### Matching a desired density within a set of crystals of space group Pm

To find a crystal among 13 crystals of space group Pm whose density is 9.49 g/cm³, within 0.30 g/cm³, we run PET-OMat-S calculations in UPET for one candidate at a time. We already know the mean atomic mass of every candidate, as the table below shows.

| candidate | mean atomic mass (u) |
|---|---|
| NiPtGe2 | 99.8 |
| TiTaSiGe | 82.4 |
| CoNi3Ge4 | 65.7 |
| TaVS5 | 56.0 |
| Si6GeC | 31.6 |
| TiNb5W2C4 | 77.3 |
| NiPd2PtSiGe3 | 89.1 |
| CoCuAu2Pd2 | 121.5 |
| Al2InBP4 | 37.9 |
| Sn2CN4 | 43.6 |
| Hf2GeN4 | 69.4 |
| Si5Ge3PbC3 | 50.1 |
| ZrPt4MoSi6 | 94.7 |

Since earlier results for crystals of space group Pm show that a higher mean atomic mass mostly goes with a higher density, this trend serves as a guide in the search.

Starting with Si5Ge3PbC3, we obtain 5.02 g/cm³.

The value lies below the target, so the next candidate should have a higher mean atomic mass. We choose NiPd2PtSiGe3 (89.1 u) and obtain 9.46 g/cm³.

It matches the target of 9.49 g/cm³, and the search stops with this crystal.